Using optB88-vdW in VASP, we calculate the band gap of 11 crystals of space group Cm one by one until a value of 0.80 eV, within 0.10 eV, is found. All structures used here were relaxed beforehand with PBE.

The table below gives the known mean atomic mass for every candidate.

```
candidate	mean atomic mass (u)
Al2W3MoN6	65.5
Ti3GeO8	28.7
CdPb3TeSe3	137.3
AlWN2	59.7
SiGe	50.4
Zn2TeSe	84.3
NaSiGeN3	27.6
Ga3InAs4	78.0
HfTa3Nb2N6	82.6
Si9Ge	32.5
Ge2TeS	76.2
```

The choice of candidates follows a trend from earlier results for crystals of space group Cm: a higher mean atomic mass mostly comes with a smaller band gap.

NaSiGeN3 is calculated first and gives a band gap of 2.92 eV.

To lower the result, we select Zn2TeSe, with a higher mean atomic mass of 84.3 u. Its value is 0.74 eV.

This crystal meets the target, and no further candidates are examined.